The biaxial strain in the (100) plane is sought at which TiTaN (P4/nmm) has a density of 10.614 g/cm³, within 0.010 g/cm³, using calculations with r2SCAN in the unnamed plane-wave code. Calculations are available only at -1, -0.5, 0, +0.5 and +1 %.

The first run, at 0 %, gives 10.675 g/cm³.

The value so far is too high. Since stretching a crystal usually lowers its density, the next setting is +0.5 %, which gives 10.612 g/cm³.

This is close enough to the target, and two runs suffice.